Ionisation energy of films that contain silicon: selection of a candidate

Among 11 films that contain silicon, one with an ionisation energy of 4.432 eV within 0.100 eV is sought. Each candidate is calculated separately using PBE in CP2K. The calculations used crystal structures relaxed with PBEsol.

The table below lists the band gap of each candidate, taken from earlier calculations.

| candidate | crystal structure | film | band gap (eV) |
|---|---|---|---|
| SiGe5(010) | Imm2 | 18.0 Å, H-capped | 0.59 |
| LaNbSi2O8(100) | I-4m2 | 6.9 Å | 2.52 |
| SiGeSn(100) | Ima2 | 6.2 Å, H-capped | 1.24 |
| SiSn(100) | Pmma | 4.2 Å, H-capped | 0.30 |
| BaAlSiH(11-20) | P3m1 | 8.6 Å | 0.48 |
| Si4GeC(100) | Imm2 | 3.6 Å | 0.32 |
| SiS2(110) | I-42d | 11.7 Å | 2.44 |
| Si3GeBr(010) | – | 13 Å, H-capped, Br at the surface | 0.62 |
| HfSiC2(11-20) | R3m | 9.9 Å | 0.81 |
| Si3Sn(010) | Fmm2 | 9.6 Å, H-capped | 0.82 |
| Mg2Si(111) | antifluorite | 7.3 Å | 1.01 |

For films that contain silicon, earlier results indicate that the ionisation energy is mostly higher when the band gap is larger. This rule guided the next choice. The first candidate is Si3GeBr(010), with an ionisation energy of 5.320 eV. Since the value is too high, the next candidate should have a smaller band gap. SiSn(100) (0.30 eV) is chosen and gives 3.992 eV. A straight line through the last two results puts the target at a band gap of about 0.41 eV. Of the crystals left, BaAlSiH(11-20) comes nearest, at 0.48 eV, and gives 3.793 eV. The value for BaAlSiH(11-20) is further from the target than expected from its band gap, which shows that band gap is not all that counts. Because the result is too low, SiGe5(010) is calculated next, as its band gap of 0.59 eV is larger. It gives 4.385 eV. This is the crystal being searched for, and the search ends after four runs.